Target: a Young's modulus of 199.5 GPa, within 5.0 GPa, among 12 crystals that contain phosphorus. Candidates are computed in turn with PET-MAD-S 1.6 in UPET 0.3.1. Earlier calculations already provide the volumes per atom of the candidates, shown here:

| candidate | structure | volume per atom (Å³) |
|---|---|---|
| AlIn4As3P2 | I-4m2 | 26.16 |
| Al5PC3 | P6_3mc | 13.23 |
| Al3PN2 | P3m1 | 13.17 |
| Ga3In2P5 | R3m | 22.40 |
| Al3SbAsP | P3m1 | 24.17 |
| TlSiP | R3m | 24.76 |
| Al4InSb2P3 | Cm | 24.85 |
| AlGaInAsP2 | Pmm2 | 22.90 |
| BaHfBiP | R3m | 28.72 |
| AlGa3PN3 | Cm | 13.14 |
| Al5As2P3 | C2 | 21.44 |
| Zn2Pb2SbAsP2 | P1 | 26.56 |

For crystals that contain phosphorus, earlier results suggest that the Young's modulus is mostly lower where the volume per atom is larger, so the choice follows the volume per atom.

Starting with Ga3In2P5, the calculated Young's modulus is 102.9 GPa. To go up, the next choice is AlGa3PN3, whose volume per atom of 13.14 Å³ is smaller. It gives 214.0 GPa. From the last two results, a straight line points to a volume per atom near 14.35 Å³. Al5PC3 is nearest among those left, with 13.23 Å³, and gives 189.8 GPa. The result is too low. Next comes Al3PN2, whose volume per atom is smaller (13.17 Å³). It gives 193.4 GPa. Search closed without a match. The results so far and the search rule place the wanted crystal at a volume per atom between 13.14 Å³ and 13.17 Å³, but none of the untried candidates falls in that range. The closest result was that of Al3PN2, at 193.4 GPa.